Tl6SiGeF14 (Cmmm): finding the pressure that gives a wanted minimum direct gap

This entry tracks a search for the pressure that brings the minimum direct gap of Tl6SiGeF14 (Cmmm) to 3.267 eV, within 0.009 eV, using PBEsol calculations in VASP. Bear in mind that we can only look at 0, 1.5, 3, 4.5 and 6 GPa, since those are the settings for which runs can be done here.

The first run, at 1.5 GPa, gives 3.389 eV. That is too high, and one run alone does not show which way to move, so a second run was made at 0 GPa. It gives 3.438 eV.

Since the value moved away from the target, the next run was made at 3 GPa, on the other side. The result is 3.345 eV. A straight line through the last two runs reaches the target at about 5.5 GPa. The nearest available setting is 6 GPa, which gives 3.264 eV. That is close enough to the target of 3.267 eV, and the search ends.

Each run discussed above appears in the table below, in the order it was performed.

| pressure (GPa) | minimum direct gap (eV) |
|---|---|
| 1.5 | 3.389 |
| 0 | 3.438 |
| 3 | 3.345 |
| 6 | 3.264 |